# Matching a target maximum atomic spin moment within a set of crystals that contain copper

This page tracks a search through 11 crystals that contain copper for a maximum atomic spin moment of 4.6 μB within 0.2 μB, with each candidate calculated separately in VASP 6.6.1 at the PBE+U level. From previous calculations we already know the volume per atom of each candidate. These values are listed here.

| candidate | structure | volume per atom (Å³) |
|---|---|---|
| Ni2Cu2O3 | Fddd | 12.7 |
| Cs4MnCu3F12 | Im-3m | 15.8 |
| Eu2Ga5Cu3 | P-4m2 | 19.6 |
| EuCu12Pt | Fm-3c | 14.6 |
| K3NiCu2F9 | P4/mmm | 13.6 |
| LaCr4Cu3O12 | Immm | 10.3 |
| Li3Ni4CuO8 | C2/m | 8.9 |
| V2Cu2TeO6 | C2/m | 14.2 |
| Nb2MnCu2O8 | C2/c | 12.1 |
| GdCr2Cu4Ge6 | Cmm2 | 15.2 |
| HfVCuO4 | Imma | 12.3 |

Since earlier results for crystals that contain copper show that those with a larger volume per atom mostly have a larger maximum atomic spin moment, we let the volume per atom guide which candidate comes next.

For Eu2Ga5Cu3, the first candidate, the calculation yields 6.7 μB. That is too high, so a crystal with a smaller volume per atom is next: Cs4MnCu3F12, whose volume per atom is 15.8 Å³. It gives 4.5 μB. Since the result agrees with the target value, 4.6 μB, within the tolerance, this is the crystal we wanted.